The transverse strain of TiIr3O8 (Cmmm) is to be brought to 0.999 %, within 0.090 %, by a suitable choice of strain along [001] under uniaxial stress. The calculations use SevenNet-0 in SevenNet. For this question the available settings are -2, -1, +1 and +2 %. No other values can be computed.

At +1 %, the first run yields -0.471 %. It is known that a crystal that is stretched in one direction usually shrinks across it. As the value obtained so far is too low, the search moves to -1 %, and the result there is 0.485 %. A straight line through the last two runs reaches the target at about -2.1 %. The nearest available setting is -2 %, which gives 0.964 %. The target, 0.999 %, is reached within the tolerance, so the search ends.